We want the shear strain between [1-100] and [0001] at which Pb2SeS (R-3m) has a band gap of 0.437 eV, give or take 0.008 eV. To find it we run revPBE calculations with FLEUR. The geometries used here come from an earlier relaxation with PBE. Keep in mind, though, that runs are possible at 0, +1.5, +3 and +4.5 % and nowhere in between.

We start at 0 %, which gives 0.525 eV.

The first run lay at the limit of the available settings, and its value is too high. Of the settings left, +1.5 % is taken next. The result is 0.487 eV.

The linear estimate from the last two runs is about +3.5 %. We take +3 %, as close as we can get, which gives 0.432 eV.

This lands close enough to 0.437 eV, so we are done after three runs.

If you want the whole sequence at a glance, every run so far is in the table below, in the order it was made.

```
strain (%)  band gap (eV)
0                   0.525
1.5                 0.487
3                   0.432
```